We now ask at which biaxial strain in the (001) plane the mean nearest-neighbour distance of TaNb3Co8 (P-4m2) reaches 2.3892 Å, to within 0.0030 Å, and we answer this with calculations using LDA in VASP 6.6.1. We should keep in mind that runs are possible only at -3, -2, -1 and 0 %.

The search opens with a run at 0 %, which gives 2.4580 Å. To correct a value that is too high, we use the fact that stretching a crystal usually moves its atoms apart. It points to -2 % as the next setting, for which we find 2.4132 Å. A linear estimate from the last two runs places the target near -3.1 %. The nearest setting we can use is -3 %, and there the calculation gives 2.3906 Å. That falls within the tolerance, so no further runs are needed, and the search is complete after three runs.